The task: find which of 10 point defects in crystals that contain arsenic reaches a change in volume per atom of 4.44 %, within 0.10 %, calculating one candidate at a time with r2SCAN in VASP 6.6.1. Earlier calculations give the distance to the site's neighbours of each candidate:

```
candidate    crystal structure                      defect  mean distance to neighbours (Å)
YAlAsP                    Pmm2                      25% Si                            2.374
AlIn2As3                 I-4m2  Se-doped, cell of 30 atoms                            2.671
Ga3In3As5P                Pmm2  Si-doped, cell of 24 atoms                            2.376
AlGaIn2As4                 R3m  Sn-doped, cell of 32 atoms                            2.677
CdAs2                   I4_122                    6.25% Bi                            2.835
AlGaAsP                   P3m1  In-doped, cell of 32 atoms                            2.545
AlIn5As2P4                P3m1  Sn-doped, cell of 48 atoms                            2.728
GaInSbAs                  P3m1  Hg-doped, cell of 36 atoms                            2.727
MgSiAs2                  I-42d  Ga-doped, cell of 32 atoms                            2.442
Al2Ga2Sb3As                 Pm                      25% Pb                            2.882
```

In earlier results for point defects in crystals that contain arsenic, distance to the site's neighbours and change in volume per atom mostly rise together, a larger distance to the site's neighbours coming with a larger change in volume per atom. The next candidate is chosen accordingly. The first result, for Ga-doped MgSiAs2, is 0.75 %. Too low. Moving to a larger distance to the site's neighbours, the next candidate is CdAs2 with 6.25% Bi (2.835 Å), which yields 1.98 %. The value is too low, so Al2Ga2Sb3As with 25% Pb is tried next for its larger distance to the site's neighbours of 2.882 Å. It gives 4.41 %. The search therefore ends here with the crystal sought.